To find which of 13 crystals of two elements reaches a Debye temperature of 104.1 K (within 20.0 K), candidates were run one by one with r2SCAN in VASP 6.6.1. Known values of mean atomic mass for all candidates are given in the following table.

| candidate | structure | mean atomic mass (u) |
|---|---|---|
| NbP | WC type | 62 |
| GaP | zinc blende | 50 |
| SiC | zinc blende | 20 |
| Si7Sn | I-42m | 39 |
| ScGa3 | Cu3Au type | 64 |
| Si3Sn | Fmm2 | 51 |
| CsBr | CsCl type | 106 |
| YAl3 | Cu3Au type | 42 |
| NbCo3 | Cu3Au type | 67 |
| AlPd | CsCl type | 67 |
| VAl | Cmmm | 39 |
| Pd3Pt | Cu3Au type | 129 |
| Ba3P | P6_3/mcm | 111 |

As earlier results for crystals of two elements show, a higher mean atomic mass usually means a lower Debye temperature. Candidates are chosen with this in mind.

AlPd was calculated first and gives 380.2 K. Next, CsBr, picked for its higher mean atomic mass of 106 u because the last value was too high. It returns 142.0 K. A straight line through the last two results puts the target at a mean atomic mass of about 112 u. Of the remaining candidates, Ba3P comes nearest (111 u), and it gives 104.2 K. That matches the target of 104.1 K, and the search ends after three runs.